**BiBr3 (single layer): finding the share of Br replaced by Cl that gives the wanted mean nearest-neighbour distance**

The task: find the share of Br replaced by Cl at which BiBr3 (single layer) has a mean nearest-neighbour distance of 2.81 Å, within 0.01 Å. We use PET-OMAD-S in UPET for each run. The calculations can be done at 0, 16.7, 50, 83.3 and 100 %. No other settings are available.

First run: at 50 %, we get 2.77 Å. The result is too low. To see which way to go, we need a second run. At 83.3 % we get 2.73 Å.

Using a straight line through the last two runs, we expect the target near 17 %. The closest setting is 16.7 %, and it gives 2.81 Å. Good, that is within the tolerance. No more runs are needed.